Finding a given minimum direct gap among crystals of two elements

This entry searches 14 crystals of two elements for one whose minimum direct gap is 5.65 eV to within 0.30 eV. Candidates are calculated one after another with mBJ, using VASP. Before these calculations, each structure was relaxed with PBE. What is known beforehand is the mean atomic mass of each candidate, as given below.

```
candidate  structure  mean atomic mass (u)
ZrO2          P2_1/c                  41.1
Bi2O3           R-3c                  93.2
Si7Ge           Cmm2                  33.7
NiF2          rutile                  32.2
SiO2             R32                  20.0
GeF2            Pnma                  36.9
AlN        rock salt                  20.5
ZrO2        fluorite                  41.1
SrF2            Pnma                  41.9
AlN         wurtzite                  20.5
Si3Sn            R3m                  50.7
Ga2O3          P-3m1                  37.5
CdF2            Pnma                  50.1
Si3Ge5            Cm                  55.9
```

For crystals of two elements, earlier calculations indicate that where the mean atomic mass is higher, the minimum direct gap is mostly smaller. This trend steers the search.

First to be calculated is Si3Sn, which comes out at 0.82 eV. The value is too low, which points to a lower mean atomic mass. The next choice, SiO2 at 20.0 u, yields 8.97 eV. By a linear estimate from the last two results, the target corresponds to a mean atomic mass near 32.5 u. The closest remaining candidate is NiF2 (32.2 u), which yields 6.39 eV. Following a straight line through the last two results, the target should lie at a mean atomic mass of about 35.7 u. The nearest candidate still available is GeF2, with 36.9 u, and it gives 5.51 eV. This result lies within the tolerance, and the crystal is the one sought.